For MgIrP2 (R3m) we search for the pressure that gives a density of 5.57 g/cm³ within 0.01 g/cm³. Each run is a PBE calculation in VASP 6.6.1. Runs are possible only at 0, 1, 2 and 3 GPa.

At 0 GPa the result is 5.51 g/cm³.

The current result is too low. It helps to recall that pressure raises the density. Following that, we moved to 2 GPa, with a result of 5.63 g/cm³.

From the last two runs, a straight line predicts the target at roughly 1.0 GPa. The nearest setting on offer is 1 GPa. It yields 5.57 g/cm³.

That is within the tolerance, so the search ends here.